### Searching crystals that contain germanium for a target formation energy

This search goes through 14 crystals that contain germanium until one reaches a formation energy of -0.43 eV/atom within 0.08 eV/atom. Calculations use PBE in CP2K 2026.2, one candidate at a time. Earlier calculations give the following values of mean nearest-neighbour distance for the candidates.

```
candidate    structure  mean nearest-neighbour distance (Å)
PdIr3Si2Ge2         Pm                               2.4470
Ti3VSi3Ge           Pm                               2.4860
TaGe          P6_3/mmc                               2.5586
ZnGeO2            P3m1                               2.0130
NiIr3Si2Ge2         Pm                               2.4086
SiGe3O8           Pmmm                               1.8703
GeSnSb4Se8          P1                               2.6547
HfGe2SnO8         Cmmm                               1.9646
NiPdGe2         Pmn2_1                               2.4512
Ge7Sn             Amm2                               2.5236
Si5GeSn2          Pmm2                               2.4477
GeSb2P2I2          R3m                               2.8524
Si4GeC5           P3m1                               1.9012
Rb2PtGe2         P-3m1                               2.8019
```

Earlier results for crystals that contain germanium show that those with a larger mean nearest-neighbour distance mostly have a higher formation energy. This guides the choice of the next candidate. Starting with GeSb2P2I2, we obtain a formation energy of 0.07 eV/atom. Too high. The next candidate, TaGe, has a smaller mean nearest-neighbour distance of 2.5586 Å and gives 0.41 eV/atom. This runs against the rule of thumb. The result for TaGe lies further from the target, so the mean nearest-neighbour distance does not tell the whole story. Since the value is too high, we choose ZnGeO2, whose mean nearest-neighbour distance is smaller at 2.0130 Å. The result is -1.02 eV/atom. Since the value is too low, we choose NiIr3Si2Ge2, whose mean nearest-neighbour distance is larger at 2.4086 Å. The result is -0.44 eV/atom. It is the crystal that was looked for, found after four runs.